The aim is to set the pressure so that Ni2Si (P6_3/mmc) reaches a volume per atom of 10.29 Å³, to within 0.03 Å³. Calculations with PBEsol in the unnamed plane-wave code are used for this. Runs are only possible at -2, -1, 0, 0.3, 0.7, 1.5, 3, 5, 7.5 and 10 GPa.

The first run is at -2 GPa. It gives 10.72 Å³. The result so far is too high. Physics gives a guide here: pressure lowers the volume per atom. Following it, we choose -1 GPa and obtain 10.67 Å³. A linear estimate from the last two points puts the target near 6.60 GPa. We run at 7.5 GPa, the closest setting on offer, and get 10.30 Å³. That lies within the tolerance. The search is complete after three runs.